Finding the share of Sb replaced by P that gives InSb (I-4m2) a target mean nearest-neighbour distance

Target: a mean nearest-neighbour distance of 2.551 Å for InSb (I-4m2), within 0.010 Å. The share of Sb replaced by P is varied. Runs use PBE+D3(BJ) in VASP. Runs are available only at 0, 33.3, 66.7 and 100 %.

First run: 66.7 %, giving 2.618 Å.

That is too high. One run does not show which way to go. A second run is made at 100 %. It gives 2.553 Å.

That is close enough to 2.551 Å. Search done after two runs.